# A target volume per atom among crystals of space group I4/mcm

One at a time, 12 crystals of space group I4/mcm are calculated with PET-OMat-S in UPET 0.3.1 until one has a volume per atom of 12.51 Å³, within 0.40 Å³.

The mean atomic mass of each candidate is already known and is listed below.

```json
[
  {"candidate": "Nb2B", "mean atomic mass (u)": 65.5},
  {"candidate": "V5SiB2", "mean atomic mass (u)": 38.1},
  {"candidate": "CaTiO3", "mean atomic mass (u)": 27.2},
  {"candidate": "Ta2Si", "mean atomic mass (u)": 130.0},
  {"candidate": "In2Pt", "mean atomic mass (u)": 141.6},
  {"candidate": "Ti5Si3", "mean atomic mass (u)": 40.4},
  {"candidate": "ScGaO3", "mean atomic mass (u)": 32.5},
  {"candidate": "Zr5Si3", "mean atomic mass (u)": 67.5},
  {"candidate": "MgRuSn4", "mean atomic mass (u)": 100.0},
  {"candidate": "MnCdO3", "mean atomic mass (u)": 43.1},
  {"candidate": "CaMnO3", "mean atomic mass (u)": 28.6},
  {"candidate": "SrRuO3", "mean atomic mass (u)": 47.3}
]
```

For crystals of space group I4/mcm, earlier results link a higher mean atomic mass with a larger volume per atom in most cases. That trend steers the choice of candidate.

The first candidate is Zr5Si3, with a volume per atom of 19.18 Å³. Since the value is too high, CaTiO3 is chosen for its lower mean atomic mass of 27.2 u. Its result is 11.49 Å³. Joining the last two points with a straight line gives a mean atomic mass near 32.5 u. ScGaO3, with 32.5 u, is nearest among the rest and gives 10.66 Å³. Against the rule of thumb, ScGaO3 ends up further from the target. Clearly mean atomic mass is not the only factor. The search goes on. Since the value is too low, SrRuO3 is chosen for its higher mean atomic mass of 47.3 u. Its result is 12.42 Å³. This is the crystal that was looked for, so the search ends here.